### Finding the share of Sn replaced by Ge that gives SnO (P4/nmm) the wanted density

Using rVV10 in the unnamed code, I search for the share of Sn replaced by Ge at which the density of SnO (P4/nmm) equals 5.8 g/cm³, within 0.1 g/cm³. For this question, I am limited to 0, 25, 50, 75 and 100 %.

At 100 % the calculation gives 4.9 g/cm³. The first run sat at one end of the available settings and fell short. That leaves me settings on one side only. The next is 75 %, and it gives 5.2 g/cm³. Fitting a straight line through the two latest runs, I estimate 25 %. At 25 %, the closest setting available, the value is 5.7 g/cm³. That is close enough to the target of 5.8 g/cm³, and I stop after three runs.